Among 12 crystals of four elements, which one has a density of 5.98 g/cm³? The tolerance is 0.10 g/cm³. Candidates are calculated one after another with PBEsol in VASP. The table below lists the mean atomic mass of each candidate, which is already known.

```
candidate    structure  mean atomic mass (u)
NaYSO             P3m1                 39.99
GaCu2AgSe4       I-42m                 77.57
Al3Ga3PN5         P3m1                 32.59
ZrTa5NiGe2        Amm2                133.33
Cd2Hg2TeSe3       P3m1                123.81
Ba2MnWO6         Fm-3m                 60.94
Ba2NaIO6         Fm-3m                 52.05
TiRu2PbO6           R3                 55.32
CrFeTeS           P3m1                 66.88
ZrNb2GeO8         Pmm2                 39.80
ZnSn2Pb3Se6       P4mm                116.52
Pr2MgSnO6       P4/mmm                 52.08
```

Within crystals of four elements, the mean atomic masses and densities from earlier results mostly rise together. A higher mean atomic mass thus points to a higher density. This guides which candidate is tried next.

The first candidate is Cd2Hg2TeSe3. Its density comes out as 6.84 g/cm³.

Too high, so we move to a lower mean atomic mass. The candidate is GaCu2AgSe4, at 77.57 u. The calculation yields 5.89 g/cm³.

The tolerance is met by this crystal. The search took two runs in total.